Calculations with DD-r2SCANH in VASP 6.6.1 were used to find the biaxial strain in the (010) plane at which Ga2O3 (C2/m) attains a band gap of 5.0 eV, within 0.1 eV. The crystal structures had previously been relaxed with r2SCAN. Only the values -1.5, 0, +1.5 and +3 % can be sampled in the calculations.

The search was begun at 0 %, where 5.5 eV was obtained. As the value was too high and the direction of change was not yet known, a second run was made at -1.5 %. It gave 5.7 eV. A straight line through the last two runs reaches the target at about +3.7 %. The nearest available setting, +3 %, gave 5.0 eV. This lies within the tolerance, and the search was ended after three runs.